Candidates among crystals that contain arsenic with a prescribed minimum direct gap

Which of 10 crystals that contain arsenic has a minimum direct gap of 0.37 eV, within 0.05 eV? Candidates were calculated one after another with PBE in the unnamed code. Values of the mean nearest-neighbour distance from earlier calculations are available for all candidates and are collected in the table below.

```
candidate            mean nearest-neighbour distance (Å)
SnAs2H5CI3 (Amm2)                                 1.8620
Al4In4Sb3AsP4 (R3m)                               2.4922
AlInAs2 (Pmn2_1)                                  2.5198
LaAs (P6_3/mmc)                                   3.0106
Al2InAsP2 (P3m1)                                  2.4203
AsPO4 (Cmcm)                                      1.6383
Al2Ga3As5 (R3m)                                   2.4828
K2TiAs2 (Ibam)                                    2.8473
Ga3As2P (I-4m2)                                   2.4429
Al6SbAs3P2 (Cm)                                   2.4451
```

Earlier results for crystals that contain arsenic show that those with a larger mean nearest-neighbour distance mostly have a smaller minimum direct gap, and this trend guided the choice of candidates. We began with Al2InAsP2, whose minimum direct gap comes out as 1.49 eV. With the value above the target, we turned to LaAs, whose mean nearest-neighbour distance is larger at 3.0106 Å, giving 0.41 eV. The search among crystals stopped here, with the sought crystal identified after two runs.